Screening crystals that contain oxygen by band gap

Which of 10 crystals that contain oxygen has a band gap of 2.8 eV, within 0.1 eV? Candidates are calculated one by one with PBE in CP2K. For each candidate, formation energy is already known from earlier calculations:

```
candidate    structure  formation energy (eV/atom)
ZrTi3O8          I-42m                      -3.045
Zn2GeO3           P3m1                      -1.132
TaAuO4            P2/c                      -1.530
CsHf2AlS5O        Amm2                      -1.520
ZrSiN2O             Cm                      -1.695
In2CuO4         spinel                      -1.073
LaLuY2O6          P3m1                      -3.421
ScTaO4            C2/c                      -3.194
Si3Sn2O10         Imm2                      -2.036
Li3TaTe4O12         P1                      -1.480
```

Earlier results on crystals that contain oxygen show a trend: where formation energy is higher, band gap is mostly smaller. Candidates are chosen with this in mind. Run 1, Si3Sn2O10: 3.0 eV. This is too high, so a crystal with a higher formation energy comes next: TaAuO4, whose formation energy is -1.530 eV/atom. It gives 0.0 eV. Result too low. Next candidate ZrSiN2O, formation energy -1.695 eV/atom, lower than before. Result 2.8 eV. The result is close enough to 2.8 eV, so this crystal is the one. Search finished.